Which share of Ge replaced by Si brings the density of Ge (P4_32_12) to 5.74 g/cm³, give or take 0.20 g/cm³? The answer comes from r2SCAN calculations in GPAW. The data set covers 0, 33.3, 50, 75 and 100 % and no intermediate settings.

Starting at 33.3 % gives a value of 4.79 g/cm³. Too low so far. A single point cannot tell which way the value moves, so another run is made at 75 %, giving 3.43 g/cm³. A straight line through the last two runs reaches the target at about 4 %. The nearest available setting is 0 %, which gives 5.75 g/cm³. This is within the tolerance, so the search ends here.